The aim is to find the biaxial strain in the (110) plane for which Mg3CdO4 (Pm-3m) has a static permittivity of 19.81, to within 0.30. Calculations with PBEsol, carried out in VASP, serve this purpose. Only the settings -1, 0, +1 and +2 % are accessible to calculation.

An initial calculation at 0 % yields 18.08. As the value is too low and the direction of change is not yet known, a second run at +1 % is performed, with a result of 19.70. The target is thereby reached within the tolerance, and the search closes after two runs.